**Finding the pressure that gives B6P (R-3m) the wanted lattice parameter a**

At which pressure does the lattice parameter a of B6P (R-3m) reach 5.946 Å, within 0.003 Å? We answered this with calculations using AM05 in VASP. The available runs are restricted to 0, 1.5, 3 and 6 GPa, and intermediate settings were not computed.

Starting at 0 GPa, we obtain 5.971 Å. So far the result is too high. Because pressure usually shortens the lattice parameters, the search continued with 1.5 GPa and obtained 5.957 Å.

A straight line through the last two runs reaches the target at about 2.7 GPa. The nearest available setting is 3 GPa, which gives 5.945 Å. This is within the tolerance, which ends the search after three runs.